### Finding the pressure that gives MoB (Cmcm) a target density

This workflow looks for the pressure that brings the density of MoB (Cmcm) to 8.67 g/cm³, with a tolerance of 0.01 g/cm³. The calculations use r2SCAN in GPAW 26.7.0. Calculations are possible at 0, 2.5, 5 and 10 GPa. Settings in between these values are not covered.

A first run is made at 0 GPa. It gives 8.60 g/cm³. Because pressure raises the density, and the value so far is too low, the workflow moves to 5 GPa. This run gives 8.73 g/cm³. A linear estimate from the last two results places the target near 2.7 GPa. The next run is therefore at 2.5 GPa, the closest setting available, and it gives 8.67 g/cm³. That is close enough to the target of 8.67 g/cm³, and the search stops after three runs.